Which of these 13 crystals of space group P3m1 reaches a Fermi velocity of 8.831 ×10⁵ m/s, within 0.200 ×10⁵ m/s? Candidates are calculated singly with WC in SIESTA 5.4.2. The mean atomic mass of each candidate is already known:

```
candidate  mean atomic mass (u)
TiWN                         82
NbVC                         52
TaNbC                        95
MgGeSb2                      85
ZrWN                         96
InNiAuSn                    122
GaAgO2                       52
TaWN                        126
AuPdSnSb                    136
NbWC                         96
VWN2                         66
TiNbCN                       42
HfTiCN                       63
```

Earlier results for crystals of space group P3m1 show that a higher mean atomic mass mostly goes with a higher Fermi velocity. This guides the choice.

Candidate 1 is TiWN, which gives 5.356 ×10⁵ m/s.

This is too low, so a crystal with a higher mean atomic mass comes next: TaWN, with a mean atomic mass of 126 u. It gives 6.418 ×10⁵ m/s.

To bring the value up, we choose a higher mean atomic mass. AuPdSnSb has 136 u and gives 8.737 ×10⁵ m/s.

This is the one looked for. It agrees with 8.831 ×10⁵ m/s within the tolerance.